For TaWSi4 (Cmmm), the thickness of a film with (010) faces is to be found at which the mean nearest-neighbour distance comes to 2.58 Å ± 0.01 Å. Each setting is calculated with PBE in CP2K 2026.2. Calculations are available only at the following settings: 4, 8, 11.9 and 15.9 Å.

Run 1 is made at 8 Å. It gives 2.55 Å. The result falls short of the target. With only one run the direction is unclear, so 4 Å is tried as a second point and gives 2.54 Å. This went the wrong way. A run on the opposite side, at 11.9 Å, gives 2.58 Å. The deviation from the target is now within the tolerance. The search therefore ends after three runs.

The following table gathers the runs described so far, listed in the sequence in which they were performed.

```
thickness (Å)	mean nearest-neighbour distance (Å)
8	2.55
4	2.54
11.9	2.58
```